## Adjusting biaxial strain in the (0001) plane to set the volume per atom of Co3Cu2 (P3m1)

The aim was a volume per atom of 11.086 Å³ for Co3Cu2 (P3m1), with a tolerance of 0.030 Å³, reached by varying the biaxial strain in the (0001) plane. All runs were done in UPET at the PET-OMat-S level. Runs were available for -2, -1, 0, +1 and +2 %, and only for these.

The search began at 0 %, which gave 11.225 Å³. The value so far was too high. Because stretching a crystal usually gives it more volume, the next run used −1 %, which gave 11.068 Å³. This lay close enough to 11.086 Å³, and the search was ended after two runs.